At which strain along [11-20] under uniaxial stress does the volume per atom of Mg2VBO6 (R3) come to 9.31 Å³, to within 0.01 Å³? This question is addressed through PBEsol calculations carried out in Quantum ESPRESSO. Only the settings -4.5, -3, -1.5 and 0 % are open to calculation in the present work.

The initial run was made at 0 % and produced 9.51 Å³. The value obtained so far is too high. Since stretching a crystal usually gives it more volume, the next run was made at -1.5 %, which gives 9.44 Å³. A linear estimate from the last two results places the target at about -4.3 %. The run was made at -4.5 %, the closest setting available, and yielded 9.31 Å³. The result is within the tolerance, so no further runs are required.